This section identifies which of 12 films with (100) faces has a net spin moment per atom of 1.822 μB, within 0.050 μB. The net spin moment per atom is calculated for one candidate at a time with PBEsol in GPAW. Earlier calculations give the density of states near the Fermi level of each candidate, as listed in the following table.

| candidate | crystal structure | film | DOS within 0.2 eV of the Fermi level (states/eV per atom) |
|---|---|---|---|
| MnFeNi2(100) | I-4m2 | 3.5 Å | 1.22 |
| CoNi3(100) | I4/mmm | 6.9 Å | 1.49 |
| CoPd(100) | Pmmn | 5.3 Å | 1.02 |
| NbFeO4(100) | Cmmm | 6.5 Å | 0.49 |
| FeNi2Pd(100) | I4/mmm | 7.3 Å | 1.08 |
| NaNiO2(100) | C2/m | 7.5 Å | 0.34 |
| CrO2(100) | P4_2/mnm | 11.0 Å | 0.35 |
| MnFeGe2(100) | P2_1 | 13.9 Å | 0.73 |
| FeCoNi(100) | I4mm | 3.7 Å | 1.18 |
| Co3CuPd2(100) | – | 8 Å, Cu at the surface | 1.07 |
| Fe3NiP2(100) | Pmn2_1 | 7.0 Å | 0.85 |
| Mn2AlB2(100) | Cmmm | 5.7 Å | 0.55 |

For films with (100) faces, previous results show a larger net spin moment per atom in most cases where the density of states near the Fermi level is higher. This relation directs the search. Calculated first, NbFeO4(100) has a net spin moment per atom of 0.731 μB. As the result falls short of the target, the next candidate has a higher density of states near the Fermi level. This is MnFeNi2(100), at 1.22 states/eV per atom, which gives 2.081 μB. Following a straight line through the two most recent results leads to a density of states near the Fermi level near 1.08 states/eV per atom. The next candidate is therefore FeNi2Pd(100), at 1.08 states/eV per atom, giving 1.194 μB. The last two results, taken on a straight line, point to a density of states near the Fermi level of about 1.18 states/eV per atom. The closest remaining crystal, FeCoNi(100) with 1.18 states/eV per atom, gives 1.812 μB. This crystal thus meets the target of 1.822 μB within the tolerance and ends the search after four runs.